This entry follows a search among 14 crystals that contain mercury for a Young's modulus of 56.2 GPa, to within 1.0 GPa. Each candidate was calculated in turn with SevenNet-l3i5 in SevenNet.

The table lists the volume per atom of the candidates, as obtained in earlier calculations.

| candidate | volume per atom (Å³) |
|---|---|
| Ca2MgCd2HgO6 (Cm) | 15.8 |
| ZnCdHg4Te3Se3 (Cm) | 32.5 |
| Mn4Hg2TeSe5 (P3m1) | 28.5 |
| ZnCdHg2Te4 (I-42m) | 34.8 |
| Be2Hg2SeS3 (P3m1) | 21.1 |
| MgCd2Hg3S6 (P3m1) | 26.1 |
| Zr4CuHg (P4/mmm) | 21.2 |
| Cu2HgSiTe4 (Pmn2_1) | 28.8 |
| Hg4Te2SeS (P4/mmm) | 26.4 |
| MgHgF4 (Cmmm) | 14.3 |
| Sr5AlHg4 (P4/mmm) | 32.1 |
| Cu2HgSnTe4 (Aem2) | 31.1 |
| Zn7HgSe8 (Pm) | 24.6 |
| La2HgSnO6 (R-3) | 15.7 |

Within crystals that contain mercury, the volume per atom and the Young's modulus have mostly moved in opposite directions in earlier results: a larger volume per atom, a lower Young's modulus. That helps decide where to look. The search begins with Cu2HgSnTe4, which gives 37.6 GPa. Since the value is too low, the next candidate should have a smaller volume per atom. That is Be2Hg2SeS3, at 21.1 Å³, and it yields 56.8 GPa. So this is the crystal we were after, and no further candidates need checking.